# Search among crystals that contain aluminium by Debye temperature

Using UPET and PET-OMAD-S+D3(BJ), the Debye temperature of 8 crystals that contain aluminium is calculated one candidate at a time until a value of 231.2 K within 20.0 K is found.

Values of mean nearest-neighbour distance from earlier calculations are available for all candidates. They are given below.

```
candidate    structure  mean nearest-neighbour distance (Å)
ScAl3In4N8          Pm                               1.9752
Al2In5SbAs6       Imm2                               2.5651
Al2InSbAs2       I-4m2                               2.5152
AlIn3Sb4          Pmm2                               2.7115
AlAgSi2N4          I-4                               1.8262
Y2Al5InN8         R-3m                               2.1194
Al2Ga4P3N3        C222                               2.0332
AlSb          wurtzite                               2.6321
```

For crystals that contain aluminium, earlier results indicate that the Debye temperature is mostly lower where the mean nearest-neighbour distance is larger. Candidates are chosen accordingly.

The Debye temperature of Al2InSbAs2, taken first, comes out as 277.7 K. With the result too high, Al2In5SbAs6 is calculated next, as its mean nearest-neighbour distance of 2.5651 Å is larger. The value obtained is 242.7 K. The target of 231.2 K is met, so this is the crystal that was looked for.